We look for the share of Pd replaced by Ir at which NiPdSi (P-62m) has a formation energy of -0.61 eV/atom, within 0.01 eV/atom. The runs use r2SCAN in VASP 6.6.1. The available settings are 0, 33.3, 66.7 and 100 %. No other settings can be run.

We start at 33.3 %. The result is -0.59 eV/atom.

This is too high. One run does not show which way to go, so we try 0 %. It gives -0.61 eV/atom. That matches -0.61 eV/atom within the tolerance, and the search is done.